The aim here is to find, among 11 crystals of three elements, one with a mean nearest-neighbour distance of 2.488 Å to within 0.030 Å. Each candidate gets its own r2SCAN calculation in VASP 6.6.1, one after the other.

The table gives the known mean atomic mass of each candidate.

| candidate | structure | mean atomic mass (u) |
|---|---|---|
| KCoF3 | P4/mmm | 31.01 |
| PdPtTe2 | P-3m1 | 139.18 |
| YRu2P2 | I4/mmm | 70.60 |
| TiSiGe | P2/c | 49.53 |
| Ga2InN3 | C222_1 | 49.38 |
| Zn6Te5Se | Cmmm | 92.44 |
| Hf5NbN6 | P-3m1 | 89.12 |
| CdPb3S4 | Pmmm | 107.78 |
| ZrTa3C4 | Pm-3m | 85.26 |
| TiRu3O8 | Immm | 39.92 |
| MgZn5O6 | P3m1 | 37.27 |

Earlier results for crystals of three elements show that those with a higher mean atomic mass mostly have a larger mean nearest-neighbour distance. We use this to guide the choice. First up is PdPtTe2, with a mean nearest-neighbour distance of 2.800 Å. The result is above the target, so the next pick has a lower mean atomic mass. That is CdPb3S4, with 107.78 u, and it gives 2.861 Å. The result for CdPb3S4 moved away from the target, against the rule of thumb, so the mean atomic mass is not all that matters. We carry on with the search. To bring the value down to the target, we chose a crystal with a lower mean atomic mass, namely YRu2P2 at 70.60 u. The result is 2.491 Å. That matches the target of 2.488 Å, so this crystal is our answer and the search is done.